**Adjustment of thickness of a film with (11-20) faces to meet a minimum direct gap specification for ZnCdTe2 (P3m1)**

This memo reports a search for the thickness of a film with (11-20) faces at which ZnCdTe2 (P3m1) has a minimum direct gap of 2.24 eV, to within 0.02 eV. All runs use r2SCAN in VASP. Only the following settings can be checked: 6.6, 8.8, 11 and 13.3 Å.

First, at 11 Å: 2.05 eV.
Too low. With only one point the direction is unclear, so 8.8 Å was tried next, giving 2.24 eV.
The result meets the target (2.24 eV) within tolerance. Search complete.